**Finding the biaxial strain in the (010) plane that gives FeB2 (Pnma) a target density**

We run VASP with r2SCAN at several values of the biaxial strain in the (010) plane until the density of FeB2 (Pnma) lies within 0.020 g/cm³ of 5.995 g/cm³. Runs are possible only at -2, -1, 0, +1 and +2 %, and the search therefore stays within this set.

We start at 0 % and obtain 6.043 g/cm³.

So far the value is too high. We know that stretching a crystal usually lowers its density. The next run therefore uses +1 % and returns 5.948 g/cm³.

No setting meets the tolerance. The results for 0 % and +1 %, which are neighbours, bracket the target of 5.995 g/cm³. We report +1 %, with 5.948 g/cm³, as the closest, and linear interpolation places the target near +0.5 %.